Screening crystals of space group Pna2_1 that contain nitrogen for a specified lattice parameter a

Among 10 crystals of space group Pna2_1 that contain nitrogen, one with a lattice parameter a of 5.49 Å, within 0.02 Å, was to be found. Candidates were calculated one at a time with r2SCAN in the unnamed plane-wave code.

For each candidate, the mean atomic mass, which was known beforehand, is given in the following table.

| candidate | mean atomic mass (u) |
|---|---|
| ZnSiN2 | 30.4 |
| BeSiN2 | 16.3 |
| ZnGeN2 | 41.5 |
| ScAlN2 | 25.0 |
| CdSiN2 | 42.1 |
| ZnSnN2 | 53.0 |
| MgSiN2 | 20.1 |
| MnSiN2 | 27.8 |
| CdGeN2 | 53.3 |
| MgGeN2 | 31.2 |

The candidates were chosen with the help of earlier results for crystals of space group Pna2_1 that contain nitrogen, in which a higher mean atomic mass mostly goes together with a larger lattice parameter a.

The first candidate taken was ZnSnN2, and its lattice parameter a came out as 5.85 Å. The result exceeded the target, and MgGeN2, whose mean atomic mass was 31.2 u, was chosen for its lower mean atomic mass. It gave 5.50 Å. This lies within the tolerance, and the search was stopped after two runs, with this crystal as the result.